Finding the right maximum zone-centre phonon frequency without LO shift among crystals that contain strontium

Which of 9 crystals that contain strontium had a maximum zone-centre phonon frequency without LO shift of 426 cm⁻¹, within 20 cm⁻¹? The maximum zone-centre phonon frequency without LO shift was calculated for one candidate at a time with PBEsol in SIESTA.

The volume per atom of the candidates had been calculated before, and the values appear in the table below.

| candidate | structure | volume per atom (Å³) |
|---|---|---|
| Ba2SrO3 | P-3m1 | 19.5 |
| SrAl2Si2 | P-3m1 | 22.2 |
| SrTi2PbO6 | Amm2 | 12.0 |
| SrClF | P4/nmm | 19.4 |
| SrLaZnSbO6 | F-43m | 12.8 |
| Sr2LaTaO6 | R-3 | 15.1 |
| SrIn | CsCl type | 32.6 |
| Sr3Te2Se | P-6m2 | 34.0 |
| Sr3LaSi8 | R32 | 22.8 |

The choice of candidates drew on a pattern seen earlier in crystals that contain strontium: where the volume per atom was larger, the maximum zone-centre phonon frequency without LO shift was mostly lower.

The first candidate was SrAl2Si2, with a maximum zone-centre phonon frequency without LO shift of 376 cm⁻¹.

Since the value was below the target, Ba2SrO3 was tried next, with a smaller volume per atom of 19.5 Å³. The result was 413 cm⁻¹.

This was the crystal in question, since its value lay within the tolerance of the target.